**A target band gap among crystals that contain arsenic**

Among 10 crystals that contain arsenic, one with a band gap within 0.07 eV of 0.45 eV is sought. Calculations with PBE+D3(BJ) in CP2K are run for one candidate at a time. For the crystal structures, a prior relaxation with PBEsol was used. Known values of mean atomic mass for all candidates are listed here.

```
candidate    structure  mean atomic mass (u)
AlGaIn2As4        P3m1                 78.25
LaZnAgAs2         P3m1                 92.40
Ga4InSbAs4         R3m                 81.52
Al2In3Sb4As        R3m                 96.04
AlGa4As5           I-4                 68.05
AlGa8InAs10        P-4                 72.44
Ga3AsP2             Cm                 57.67
Al8As7P           P3m1                 48.21
BAsO4              I-4                 24.95
Ga3InAs4          P3m1                 77.96
```

Guided by earlier results for crystals that contain arsenic, the search assumes that a higher mean atomic mass mostly means a smaller band gap. First in line is Ga4InSbAs4, with a band gap of 0.00 eV. The result falls short of the target. Moving to a lower mean atomic mass, the next candidate is AlGa8InAs10 (72.44 u), which gives 0.41 eV. This is the crystal that was looked for, so the search ends here.